Using PBE+U in VASP, I searched 13 crystals of space group P6_3mc for a maximum atomic spin moment of 3.09 μB, within 0.20 μB, one calculation at a time. I started from earlier calculations, which provide the volume per atom of every candidate, as listed below.

| candidate | volume per atom (Å³) |
|---|---|
| Gd8Mg3Co | 28.9 |
| Cs3K3MnO4 | 23.5 |
| NaEuSn | 32.0 |
| ScZnCr3O8 | 11.2 |
| Na3Eu3GaAs4 | 27.5 |
| Ba3Fe2WO9 | 14.1 |
| Na3Tl3FeO4 | 18.5 |
| Ba3Cr2SnO9 | 13.8 |
| GdAl3BC2 | 13.5 |
| RbCrS2O6 | 16.2 |
| NaMg4VO7 | 12.2 |
| MnBi4O8 | 17.0 |
| NbCr3Cu2O8 | 11.1 |

Among crystals of space group P6_3mc, earlier results suggest that a larger volume per atom mostly goes with a larger maximum atomic spin moment. That gave me a way to choose. First up is GdAl3BC2, with a maximum atomic spin moment of 6.88 μB. That is too high, so next comes a crystal with a smaller volume per atom: NbCr3Cu2O8, with 11.1 Å³. It gives 2.99 μB. That meets the target of 3.09 μB, so this crystal is the one.